### Search over pressure for a target lattice parameter c of VCoB2 (I-4m2)

We look for the pressure that brings the lattice parameter c of VCoB2 (I-4m2) to 15.10 Å, to within 0.01 Å, with r2SCAN calculations run in the unnamed code. Runs can be done only at 0, 2.5, 5 and 7.5 GPa.

A first calculation at 7.5 GPa yields 14.99 Å. So far the result is too low, and pressure usually shortens the lattice parameters. The search therefore moves to 2.5 GPa and obtains 15.06 Å.

A straight line through the last two runs reaches the target near -0.4 GPa. The nearest available setting is 0 GPa, which gives 15.10 Å. The result is close enough to 15.10 Å, and the search ends here.